This search looked for the biaxial strain in the (0001) plane that brought the minimum direct gap of MoSeS (P-6m2) to 0.738 eV, with a tolerance of 0.010 eV, using LDA in FLEUR MaX-R8.1. All structures used here had been relaxed beforehand with PBE+D3(BJ). Only the settings -0.75, 0, +0.75 and +1.5 % were available for the runs.

A first calculation was made at 0 %. The result was 0.906 eV. The result was too high. With only one point, the direction was unknown, so +0.75 % was tried next, and it gave 0.817 eV.

From the last two runs, a linear estimate placed the target near +1.42 %. The nearest available setting, +1.5 %, gave 0.734 eV. The run at +1.5 % gave 0.734 eV, which met the target of 0.738 eV. The search took three runs.